**Which biaxial strain in the (010) plane brings the volume per atom of PdPtSi2 (P2_1/m) to its target value**

For PdPtSi2 (P2_1/m) we set out to find the biaxial strain in the (010) plane at which its volume per atom reaches 15.812 Å³, within 0.020 Å³, by calculation with optB88-vdW in CP2K. The calculations could only be carried out at 0, +1.2, +2.4 and +3.6 %, so the answer has to be read from these settings.

The search opened with a run at 0 %, which gave 15.522 Å³. The value obtained so far was too low, and since stretching a crystal usually gives it more volume, the search moved to +1.2 %, which gave 15.673 Å³. The last two runs, joined by a straight line, point to about +2.3 %. At +2.4 %, the nearest setting we could use, the calculation gave 15.809 Å³. Since this is within the tolerance, the search was complete.